Identifying a crystal with the target mean nearest-neighbour distance among crystals of four elements

We search 9 crystals of four elements for a mean nearest-neighbour distance of 2.8953 Å, within 0.0400 Å, with one PET-OMAD-S calculation in UPET 0.3.1 per candidate.

For all candidates, the mean atomic mass is known beforehand and listed below.

```
candidate            mean atomic mass (u)
YAlGa4N6 (P3m1)                     39.90
LiZnFe2As2 (Pmma)                   55.64
CdPbTeS (R3m)                      119.82
Zr3TiNi4Sn4 (P-43m)                 85.93
Ga3Sb4As2P5 (R3m)                   71.49
ScGaCu2O4 (P-3m1)                   38.22
Nb6WC2N5 (P3m1)                     59.67
GeSb2Te2Se2 (R-3m)                 104.18
ZrNbCN (R3m)                        52.54
```

Previous results for crystals of four elements link a higher mean atomic mass mostly to a larger mean nearest-neighbour distance, and the choice is based on this. Nb6WC2N5 comes first and gives 2.1971 Å. This is too low, so a crystal with a higher mean atomic mass follows: CdPbTeS (119.82 u), which gives 2.8747 Å. The search therefore ends here, with this crystal as the one sought.